## Searching crystals that contain silicon for a target density

The target is a density of 4.3 g/cm³ with a tolerance of 0.2 g/cm³, among 14 crystals that contain silicon. Calculations use PBEsol in the unnamed plane-wave code, one candidate at a time. The candidates and their known mean atomic masses:

```
candidate      structure  mean atomic mass (u)
Mg2Si       antifluorite                    26
SiGe            wurtzite                    50
Tl2HgSiSe4         I-42m                   119
Ta2Si       antifluorite                   130
SiC            CsCl type                    20
Zr3SiO8             Cmm2                    36
Si2GeSn            P-4m2                    62
Si3O                R-3c                    25
ZnSiP2      chalcopyrite                    39
SiGe                Pmma                    50
SrCdSiS4            Ama2                    51
RhSi              P2_1/c                    65
SiGe3                 Cm                    61
Ti3Si           P6_3/mmc                    43
```

Among crystals that contain silicon, a higher mean atomic mass has mostly gone with a higher density in earlier results, and the search uses this.

The first candidate is Mg2Si, with a density of 2.0 g/cm³. The result lies below the target. A crystal with a higher mean atomic mass comes next, SrCdSiS4 (51 u), and gives 3.6 g/cm³. By a linear estimate, the target corresponds to a mean atomic mass of about 62 u. The next candidate is Si2GeSn, nearest at 62 u, which gives 4.3 g/cm³. The result meets the target, so this crystal ends the search.